For InAg6Si (P4/mmm), the biaxial strain in the (001) plane is varied until the density lies within 0.01 g/cm³ of 9.67 g/cm³. The density at each setting is calculated with PBEsol in VASP. Runs are available only at 0, +0.5, +1 and +1.5 %.

Run 1 at 0 %: 9.70 g/cm³. The current value is too high, and stretching a crystal usually lowers its density. This points to +0.5 % as the next setting. It gives 9.67 g/cm³. The value falls inside the tolerance, and the search ends here.